### Screening crystals that contain oxygen by volume per atom

Task: find, among 11 crystals that contain oxygen, a crystal whose volume per atom is 11.72 Å³ (tolerance 0.30 Å³). Method: r2SCAN+rVV10, program: unnamed code, one candidate per run.

The candidates, with their known mean atomic mass:

```
candidate         mean atomic mass (u)
SiO2 (CdI2 type)                    20
ZnO (P6_3/mmc)                      41
Ga2GeO4 (P-42m)                     39
SnO2 (P6_3mc)                       50
SnO (Cmce)                          67
Li2O (Pn-3m)                        10
CaO (rock salt)                     28
Cu2SiO3 (P-6m2)                     34
Ga2O3 (P-3m1)                       37
PbO2 (CdI2 type)                    80
SnO (litharge)                      67
```

Within crystals that contain oxygen, earlier results show that candidates with a higher mean atomic mass mostly have a larger volume per atom. The next candidate is chosen accordingly.

1. The search begins with SnO (litharge), which gives 17.14 Å³.
2. Too high. Next is a crystal with a lower mean atomic mass, namely CaO (28 u), which gives 13.65 Å³.
3. Too high, so a lower mean atomic mass is chosen: Li2O, at 10 u. Result: 11.73 Å³.

This is the crystal that was looked for. The search took three runs.